### Determination of the biaxial strain in the (001) plane that gives ZrO2 (I4_1/amd) a specified volume per atom

Calculations with SCAN in VASP are used to find the biaxial strain in the (001) plane at which the volume per atom of ZrO2 (I4_1/amd) comes to 14.48 Å³, to within 0.03 Å³. Calculations are available only at -1.5, 0, +1.5 and +3 %.

A first calculation at 0 % yields 14.33 Å³. Stretching a crystal usually gives it more volume, as is known. As the value so far is too low, the search continues with +1.5 %, which produces 14.50 Å³.

The value is thus close enough to the target of 14.48 Å³, and the search concludes. Interpolated between the calculated points, exactly 14.48 Å³ would be attained at about +1.32 %.